Maximum zone-centre phonon frequency without LO shift across crystals of space group F-43m: looking for a match to the target

This entry follows a search among 9 crystals of space group F-43m for a maximum zone-centre phonon frequency without LO shift of 471.75 cm⁻¹, to within 30.00 cm⁻¹. Each candidate was calculated in turn with PBE in GPAW. The mean nearest-neighbour distance of each candidate is known from earlier calculations and listed below.

| candidate | mean nearest-neighbour distance (Å) |
|---|---|
| Mg2AgGe | 2.940 |
| BaBIF4 | 1.995 |
| RbIO4 | 2.118 |
| Al5AgS8 | 2.362 |
| KClO4 | 1.763 |
| Li2GaRh | 2.605 |
| YZnAlPd | 2.874 |
| MnGaFePt | 2.593 |
| ZnRhIrGe | 2.634 |

Earlier data on crystals of space group F-43m point the way here. Those with a larger mean nearest-neighbour distance mostly show a lower maximum zone-centre phonon frequency without LO shift.

First in line is Li2GaRh. Its maximum zone-centre phonon frequency without LO shift is 424.95 cm⁻¹.

The value falls short, which points to a crystal with a smaller mean nearest-neighbour distance. Next is MnGaFePt (2.593 Å), giving 225.77 cm⁻¹.

Here MnGaFePt moved the result away from the target, against expectation from the rule of thumb. The mean nearest-neighbour distance alone does not settle it, and we go on. Since the value is too low, the next candidate should have a smaller mean nearest-neighbour distance. That is Al5AgS8, at 2.362 Å, and it yields 454.53 cm⁻¹.

So this is the crystal we were after, and no further candidates need checking.